**Selecting from crystals of space group P1 by lattice parameter a**

One candidate at a time, calculations with optB88-vdW in CP2K determine the lattice parameter a until one of 8 crystals of space group P1 gives 6.29 Å within 0.04 Å.

Each candidate comes with a known mean atomic mass, given below.

| candidate | mean atomic mass (u) |
|---|---|
| Ga5SbAsP3 | 64 |
| ZrHfBr7Cl | 86 |
| Ga5Sb2AsP2 | 73 |
| ZnCdSn2As2P2 | 78 |
| ZrHfBr3Cl5 | 69 |
| TaNbW2S8 | 75 |
| Y2Al2GaInN6 | 42 |
| Mg3ZnSi4N8 | 23 |

For crystals of space group P1, earlier results link a higher mean atomic mass to a larger lattice parameter a in most cases. The choice of the next candidate follows this trend.

1. A calculation for TaNbW2S8, the first candidate, gives a lattice parameter a of 6.37 Å.
2. Too high. A candidate with a lower mean atomic mass follows, namely ZrHfBr3Cl5 at 69 u, and yields 6.31 Å.

The crystal therefore fits the target, which ends the search.